We seek the biaxial strain in the (100) plane at which Cd2SnSe3 (I4/mmm) has a density of 6.499 g/cm³, to within 0.020 g/cm³, and we use PBE in VASP to find it. The calculations cover only the settings -2.4, -1.2, 0, +1.2 and +2.4 %.

At +2.4 %, the starting point, the calculation yields 6.254 g/cm³. So far the value is too low. Given that stretching a crystal usually lowers its density, the search turns to 0 %, where the calculation yields 6.421 g/cm³. A linear estimate from the last two runs places the target near -1.1 %. We run at -1.2 %, the closest available setting, and obtain 6.502 g/cm³. That meets the target: at -1.2 % the value is 6.502 g/cm³, after three runs.